**Exercise: adjusting the shear strain between [100] and [001] to set the band gap of BaTiO3 (P4mm)**

The task is to find the shear strain between [100] and [001] at which BaTiO3 (P4mm) has a band gap of 2.229 eV, within 0.009 eV. The calculations are carried out with r2SCAN in VASP. Calculations are possible at 0, +1.8, +3.6 and +5.4 %, but not at any setting in between.

We start at +1.8 %, which gives 2.389 eV. The result is above the target. To find which way to go, we make a second run at 0 %, which gives 2.229 eV. The target of 2.229 eV is met within the tolerance, and the search ends here.